Which of 10 crystals that contain carbon has a mean nearest-neighbour distance of 2.2085 Å, to within 0.0200 Å? To answer this, the mean nearest-neighbour distance is calculated for one candidate at a time, with CHGNet 0.3.0 in the chgnet package.

As a guide, the table below shows the mean atomic mass of each candidate, known beforehand.

```
candidate           mean atomic mass (u)
K4HfCO6 (Imm2)                      36.9
Ti2Ta2NbVC6 (Amm2)                  56.1
Cr2AlC (P6_3/mmc)                   35.7
NbC (P6_3/mmc)                      52.5
TiCrCN (Cm)                         31.5
SnC (P6_3mc)                        65.4
KCaCO3F (P-6m2)                     22.6
SiC2 (P3m1)                         17.4
Ti4C3N (R-3m)                       30.2
Nb5C6 (P6_3/mcm)                    48.8
```

Within crystals that contain carbon, earlier calculations suggest that a higher mean atomic mass usually comes with a larger mean nearest-neighbour distance. That tendency guides which candidate is tried next. First, KCaCO3F is calculated, giving 1.7888 Å. As the result lies below the target, the next choice is Ti2Ta2NbVC6, with a higher mean atomic mass of 56.1 u. It gives 2.1532 Å. The last two results, taken on a straight line, point to a mean atomic mass of about 61.2 u. We therefore take SnC, whose mean atomic mass of 65.4 u is nearest, and obtain 2.2020 Å. This is the crystal that was sought, so the search stops after three runs.